## A target density of states near the Fermi level in crystals that contain aluminium

Take 12 crystals that contain aluminium. We're looking for a density of states near the Fermi level of 0.307 states/eV per atom, to within 0.008 states/eV per atom. We compute one candidate at a time, with r2SCAN+D4 in VASP. We didn't relax the structures in this step. They'd been relaxed with r2SCAN before. Here's the mean atomic mass of each candidate. That part is known already.

| candidate | structure | mean atomic mass (u) |
|---|---|---|
| SrAlSi | P-6m2 | 47.6 |
| AlCu3 | Pmmn | 54.4 |
| Al3AsN2 | I-4m2 | 30.6 |
| AlGa2Sb3 | C2/m | 88.6 |
| AlInAs2 | P-3m1 | 72.9 |
| SrAl4 | I4/mmm | 39.1 |
| Al3Ag2 | P-3m1 | 59.3 |
| AlCu | WC type | 45.3 |
| Al2Au2C3 | R3m | 69.1 |
| AlCu | C2/m | 45.3 |
| AlCu | P-1 | 45.3 |
| Al5Hg | P-6m2 | 55.9 |

In crystals that contain aluminium, earlier results link the two. A higher mean atomic mass mostly means a higher density of states near the Fermi level. We let that steer the choice.

The first run is AlInAs2, and it gives 0.323 states/eV per atom. The value is too high, so we move to a lower mean atomic mass. We take Al2Au2C3 (69.1 u) and get 0.393 states/eV per atom. The rule of thumb didn't hold for Al2Au2C3. Its result is further from the target. The mean atomic mass alone doesn't decide it. We carry on. Since the value is too high, we choose Al5Hg, with a lower mean atomic mass of 55.9 u, and obtain 0.388 states/eV per atom. That's above the target. We go for a lower mean atomic mass: AlCu (C2/m), with 45.3 u. Result: 0.192 states/eV per atom. A linear estimate from the last two results says: mean atomic mass near 51.5 u. The nearest candidate left is AlCu3, with 54.4 u. Result: 0.307 states/eV per atom. That is close enough to 0.307 states/eV per atom. We are done after five runs.